Runs with PBEsol in GPAW are used to determine the strain along [100] under uniaxial stress at which GeSnTeSe (P4mm) has a density of 6.10 g/cm³, within 0.01 g/cm³. Runs can be carried out at -1.5, 0, +1.5 and +3 %, and nowhere in between.

Starting at 0 %, the result is 6.13 g/cm³. At this stage the result is too high. It is known that stretching a crystal usually lowers its density, so the search moved to +3 %, which gave 6.05 g/cm³.

A linear estimate from the last two runs puts the target at roughly +1.1 %. The closest setting available is +1.5 %, and it gives 6.10 g/cm³. The result is within the tolerance, and no further runs are needed.